# Tuning the density of Sn (diamond) by pressure

To pin down the pressure at which Sn (diamond) had a density of 5.90 g/cm³, within 0.03 g/cm³, a series of PBEsol runs was made in Quantum ESPRESSO 7.5. Only a fixed set of settings was available for the simulations: 0, 2, 4 and 6 GPa.

The initial run was made at 0 GPa and gave 5.66 g/cm³. The value so far was too low. Since pressure raises the density, the next run used 4 GPa, which gave 6.14 g/cm³. A linear estimate from the last two runs put the target near 2.0 GPa, so the run was made at 2 GPa, the closest setting available. It gave 5.91 g/cm³. That was close enough to 5.90 g/cm³, and the search ended after three runs.